Which of the crystals that contain nitrogen has the wanted minimum direct gap

The aim is to find, among 16 crystals that contain nitrogen, one whose minimum direct gap comes to 4.685 eV, within 0.200 eV. I ran HSE06@PBE in GPAW for one candidate at a time. Before these calculations, the crystal structures were relaxed with PBEsol. Here are the candidates with their mean atomic mass, which I had before the search.

| candidate | structure | mean atomic mass (u) |
|---|---|---|
| YAl2InN4 | Pmmm | 39.2 |
| MgGeN2 | R3m | 31.2 |
| Rb2S3N2O3 | Pm | 34.3 |
| Ca2HN | P-3m1 | 23.8 |
| Ga3AlN4 | P-43m | 36.5 |
| Si5GeN8 | F-43m | 23.2 |
| Ga2InN3 | I-4m2 | 49.4 |
| Y3AlN4 | P3m1 | 43.7 |
| YInN2 | P3m1 | 57.9 |
| Al2GaN3 | I4/mmm | 27.6 |
| GaAlN2 | P-6m2 | 31.2 |
| GeSn2N4 | R3m | 52.3 |
| Al2GaB3N6 | Cm | 20.0 |
| Ca3BiN | Pm-3m | 68.6 |
| Y3GaN4 | Pm | 49.1 |
| LiCNO | R3m | 12.2 |

I chose candidates using a trend from earlier results for crystals that contain nitrogen. Within this group, a higher mean atomic mass is mostly accompanied by a smaller minimum direct gap.

For the first candidate, Y3GaN4, I obtained 2.162 eV.

That is too low, so I moved to a crystal with a lower mean atomic mass: Ca2HN, at 23.8 u. It gave 3.002 eV.

The value lies below the target, so I went on to Al2GaB3N6, whose mean atomic mass is lower (20.0 u). It gave 5.673 eV.

The last two results place the target at a mean atomic mass of about 21.4 u on a straight line. Nearest among the remaining crystals is Si5GeN8 (23.2 u), which gave 4.871 eV.

The value is close enough to 4.685 eV, so this crystal is the one I wanted, found after four runs.